### Finding the share of Cd replaced by Mg that gives CdO (rock salt) a target Debye temperature

I searched for the share of Cd replaced by Mg that gives CdO (rock salt) a Debye temperature of 654.0 K, accepting a deviation of 30.0 K. All runs used PET-MAD-S 1.6 with UPET 0.3.1. Calculations can only be run at the following settings: 0, 25, 50, 75 and 100 %.

At 0 %, the calculation gives 367.2 K. An extreme setting was used first, and the value it produced is too low. The remaining options are all on one side, so the next run is at 25 %, with the result 424.2 K. That moved toward the target without reaching it. Continuing in the same direction to 50 % gave 513.2 K. Linearly, the target would be reached at about 90 %. The nearest setting available is 100 %, and it yields 961.2 K. Drawing a straight line through the two most recent points puts the target near 66 %, so the next run is at 75 %, the closest setting available, and it yields 661.2 K. This lies within the tolerance, so the search ends here.